**Search over the pressure for a target mean nearest-neighbour distance in Sb4N3F3 (C2/m)**

Objective: the pressure at which Sb4N3F3 (C2/m) has a mean nearest-neighbour distance of 2.1713 Å, to within 0.0020 Å. Method: PET-MAD-S 1.6 as implemented in UPET. Calculations are available only at the following settings: 0, 3, 6 and 12 GPa.

The search starts at 0 GPa, giving 2.1873 Å. It is known that pressure usually brings the atoms closer together. As the value so far is too high, the search moves to 3 GPa, which gives 2.1773 Å. Taking the last two results as linear gives about 4.8 GPa for the target. The nearest available setting is 6 GPa, with 2.1705 Å. This agrees with the target within the tolerance. The search ends after three runs.